From a set of 10 crystals that contain niobium, a crystal with a density of states near the Fermi level of 0.502 states/eV per atom, within 0.010 states/eV per atom, is to be found by successive LAK calculations with VASP 6.6.1. The mean nearest-neighbour distance of each candidate, as known from earlier calculations, is listed in the following table.

| candidate | structure | mean nearest-neighbour distance (Å) |
|---|---|---|
| Ti2Ta2NbC5 | Imm2 | 2.21 |
| Hf2NbCN2 | Imm2 | 2.24 |
| Nb2InC | P6_3/mmc | 2.43 |
| NbV2N3 | P-6 | 1.98 |
| Ta2Nb3C2N3 | Amm2 | 2.26 |
| TaNbCN | R3m | 2.20 |
| NbMo | CsCl type | 2.83 |
| Zr3NbN4 | Cmmm | 2.28 |
| NbVN2 | Pmm2 | 2.16 |
| TiNbC2 | R-3m | 2.22 |

Among crystals that contain niobium, a higher density of states near the Fermi level has mostly been found together with a larger mean nearest-neighbour distance in earlier work. The selection is guided accordingly.

1. A value of 0.313 states/eV per atom is obtained for TiNbC2, the first candidate.
2. The result lies below the target, and the next candidate is therefore NbMo, whose mean nearest-neighbour distance is larger at 2.83 Å. A value of 0.625 states/eV per atom is obtained.
3. Since this result is too high, a crystal with a smaller mean nearest-neighbour distance is selected next: Nb2InC, with 2.43 Å, which gives 0.443 states/eV per atom.

The search was concluded without a match. Based on the results obtained and the selection rule applied, the sought crystal is expected to have a mean nearest-neighbour distance between 2.43 Å and 2.83 Å, but no untried candidate falls within this interval. The closest result, 0.443 states/eV per atom, was obtained for Nb2InC.